Here the question is which of 9 crystals of space group P3m1 that contain sulfur reaches a band gap of 1.51 eV, within 0.10 eV. We answer it by calculating one candidate after another with LAK in VASP. Before these calculations, the crystal structures had been relaxed with PBE.

The following table gives the known mean atomic mass of all candidates.

```
candidate   mean atomic mass (u)
Cd4Hg2Te5S                126.74
Cd6Se5S                    91.78
SnPb2SeS2                 112.70
MgZn2SeS2                  49.69
Hg6Se5S                   135.87
MgPb2SeS2                  96.97
Zn3Cd3Se5S                 80.02
MgCdS2                     50.21
Mg6Se5S                    47.73
```

Earlier results for crystals of space group P3m1 that contain sulfur show that those with a higher mean atomic mass mostly have a smaller band gap, and this guides the choice of the next candidate.

1. First in line is Hg6Se5S, with a calculated band gap of 0.00 eV.
2. Too low, so we pick a crystal with a lower mean atomic mass. The choice is MgPb2SeS2, at 96.97 u, which gives 1.20 eV.
3. The last two results, joined by a straight line, reach the target at a mean atomic mass of about 86.92 u. Next comes Cd6Se5S, the closest left at 91.78 u, which gives 1.37 eV.
4. The result falls short of the target. We turn to a crystal with a lower mean atomic mass, Zn3Cd3Se5S with 80.02 u, and obtain 1.51 eV.

With this result, the search has found the crystal it looks for.